## Pressure as a means of setting the mean nearest-neighbour distance of SrCaRu2O6 (I-42m)

We determine the pressure at which the mean nearest-neighbour distance of SrCaRu2O6 (I-42m) reaches 2.0931 Å to within 0.0010 Å, using SevenNet-0 calculations in SevenNet. Runs are available exclusively at 0, 2.5, 5 and 7.5 GPa, and no intermediate settings were examined.

An initial run at 7.5 GPa yields 2.0735 Å.

The result to date is too low. It is established that pressure usually brings the atoms closer together, so the search continues with 2.5 GPa, for which a value of 2.0929 Å is obtained. Agreement with 2.0931 Å is thus achieved within the tolerance, concluding the search after two runs.